For LaAlS3 (R-3c), the goal is a uniaxial stress of 2.493 GPa within 0.200 GPa, and PBEsol calculations in Quantum ESPRESSO 7.5 are used to find the strain along [1-100] under uniaxial stress that achieves it. Only the settings -3, -1.5, +1.5 and +3 % were available for the calculations, and any answer must be drawn from them.

At -1.5 %, the initial run gives -0.973 GPa.

The value so far was too low. Because more stretching needs more tensile stress, the next run used +3 %, which gave 2.414 GPa. This meets the target of 2.493 GPa within the tolerance, and the search stops.